Here's the question: at which pressure does the lattice parameter a of TiNbRu2 (Heusler) reach 6.0946 Å, to within 0.0070 Å? We answer it with PBEsol calculations in GPAW. Before guessing, remember that the setting can only be 0, 5, 10 and 15 GPa, because those are the runs we are able to do.

Starting with 0 GPa, the result is 6.1876 Å.
Here is the reasoning. The value is too high, and pressure usually shortens the lattice parameters. Following that, we pick 10 GPa and get 6.1102 Å.
That went the right way but not far enough, so we go on to 15 GPa, which gives 6.0759 Å.
Neither 10 GPa nor 15 GPa gets within the tolerance, even though 6.0946 Å lies between their results and they are neighbouring settings. So no setting fits. 10 GPa is the nearer one at 6.1102 Å, and a straight-line estimate gives about 12.3 GPa.